# Identifying a crystal with a given density among crystals that contain osmium

Among 13 crystals that contain osmium, the crystal with a density of 9.520 g/cm³, within 0.200 g/cm³, was searched for by calculating candidates individually with PET-OMAD-S in UPET.

The mean atomic mass of every candidate is known in advance and is given in the following table.

| candidate | mean atomic mass (u) |
|---|---|
| LaOs4As12 (Im-3) | 105.8 |
| Al2NiOs (P4/mmm) | 75.7 |
| Al4Ni3Os (Im-3m) | 59.3 |
| KOs2O6 (Fd-3m) | 57.3 |
| Al4Ru3Os (Im-3m) | 75.2 |
| OsAsS (P2_1/c) | 99.1 |
| Ti3RuOs2 (P-3m1) | 104.2 |
| TiOs (CsCl type) | 119.0 |
| OsO3 (ReO3 type) | 59.6 |
| Nb3Os (Pm-3n) | 117.2 |
| Mg2OsH6 (Fm-3m) | 27.2 |
| LaOs4Sb12 (Im-3) | 138.9 |
| Al4Co3Os (Im-3m) | 59.4 |

Among crystals that contain osmium, earlier results show that a higher mean atomic mass generally goes with a higher density. This trend guided the choice of candidates.

1. We began with OsO3, for which the density was calculated to be 7.635 g/cm³.
2. Since the value was too low, Al2NiOs was calculated next, its mean atomic mass of 75.7 u being higher. The result was 9.944 g/cm³.
3. Joining the last two results by a straight line gives a mean atomic mass of approximately 72.7 u for the target. The candidate nearest to this, Al4Ru3Os (75.2 u), returned 9.442 g/cm³.

This crystal thus satisfies the target of 9.520 g/cm³ and concludes the search.